At which biaxial strain in the (001) plane does the mean nearest-neighbour distance of RuSb2 (Pnnm) come to 2.65 Å, within 0.01 Å? Calculations with SCAN in VASP answer this. Results are available for -2.4, -1.2, 0, +1.2 and +2.4 %, and nowhere in between.

At 0 %, the starting run gives 2.62 Å.

The value so far is too low. Since stretching a crystal usually moves its atoms apart, the next run uses +1.2 %, which gives 2.65 Å. With the target of 2.65 Å met within the tolerance, the search ends.